Selecting among silver-doped crystals by change in volume per atom

The aim is to find, among 10 silver-doped crystals, a crystal whose change in volume per atom comes to -1.728 % within 0.100 %. The change in volume per atom of one candidate at a time is calculated with PBE in VASP. Earlier calculations supply the distance to the site's neighbours of the candidates, and the table below gathers these values.

```
candidate    crystal structure                      defect  mean distance to neighbours (Å)
Mg2ZnS3                   Immm  Ag-doped, cell of 30 atoms                            2.677
LiBC                  P6_3/mmc  Ag-doped, cell of 54 atoms                            2.476
PtSb                 NiAs type  Ag-doped, cell of 32 atoms                            2.858
MgSbF5                  P2_1/c  Ag-doped, cell of 28 atoms                            2.281
ScCu2                   I4/mmm  Ag-doped, cell of 27 atoms                            2.789
ZnHgC2O6                   R-3  Ag-doped, cell of 40 atoms                            2.397
Al                         fcc  Ag-doped, cell of 36 atoms                            2.872
MgZnO2                    P3m1  Ag-doped, cell of 36 atoms                            2.237
InTl                      R-3m  Ag-doped, cell of 32 atoms                            3.358
Mg3PbTe2Se2                R3m  Ag-doped, cell of 32 atoms                            2.924
```

For silver-doped crystals, earlier results show that the distance to the site's neighbours and the change in volume per atom mostly move in opposite directions, with a larger distance to the site's neighbours usually meaning a smaller change in volume per atom. This pattern guided which candidates were tried. Calculating Ag-doped Mg3PbTe2Se2 first yields a change in volume per atom of 0.039 %. That result is too high, so the next candidate is a crystal with a larger distance to the site's neighbours: Ag-doped InTl, whose distance to the site's neighbours is 3.358 Å. It gives -1.790 %. This crystal is the one that was looked for, and the search stopped here.